The question is which of 12 crystals that contain magnesium has a mean nearest-neighbour distance of 2.4661 Å, within 0.0400 Å. It is answered by calculating the mean nearest-neighbour distance of the candidates one by one, with SCAN in VASP 6.6.1. Each candidate has a known mean atomic mass, and these values are listed in the following table.

```
candidate      structure  mean atomic mass (u)
MgS          zinc blende                 28.18
MgPbAs2             P3m1                 95.34
MgSiN2               R3m                 20.10
MgTiAl2O6         P4/mmm                 22.21
Mg2Cd2Te3Se          R3m                 91.90
K2MgO2              Immm                 26.90
MgAl2        cubic Laves                 26.09
NaMgCuTe2          P-4m2                 73.21
MgZnTe2            P-4m2                 86.22
Mg4AsBr5           P-62m                 57.17
Li2MgTl          Heusler                 60.64
SrMg2InGe           I4mm                 64.74
```

Earlier results for crystals that contain magnesium show that those with a higher mean atomic mass mostly have a larger mean nearest-neighbour distance. This is used to guide the choice of the next candidate.

The calculation is first made for MgTiAl2O6, giving 1.9314 Å. A higher mean atomic mass should bring the value up, so SrMg2InGe is chosen, with 64.74 u. Its result is 2.8800 Å. This result is too high, so a crystal with a lower mean atomic mass is chosen next: K2MgO2, whose mean atomic mass is 26.90 u. It gives 2.2621 Å. The value is too low. The next candidate is therefore Mg4AsBr5, whose mean atomic mass of 57.17 u is higher, and 2.5940 Å is found for it. The value is too high. The next candidate is therefore MgS, whose mean atomic mass of 28.18 u is lower, and 2.4430 Å is found for it. The crystal that was sought has thus been found.